We want to find the pressure at which ZrSiO4 (R-3m) has a minimum direct gap of 4.03 eV, to within 0.01 eV. The calculations use SCAN in VASP 6.6.1. The crystal structures had been relaxed beforehand, using PBE. Only the settings 0, 2, 4 and 6 GPa can actually be computed here.

Our first calculation is at 0 GPa, and it gives 4.32 eV.

We started at the edge of the range and landed too high. From here the search can only go one way, so we try 2 GPa. This gives 4.22 eV.

Going by a straight line through the two latest runs, the target sits at about 5.8 GPa. We run at 6 GPa and obtain 4.03 eV.

This is within tolerance: 4.03 eV at 6 GPa, found in three runs.

The following table gathers the runs discussed above and keeps the order in which they were run.

\begin{tabular}{lr}
\hline
pressure (GPa) & minimum direct gap (eV) \\
\hline
0 & 4.32 \\
2 & 4.22 \\
6 & 4.03 \\
\hline
\end{tabular}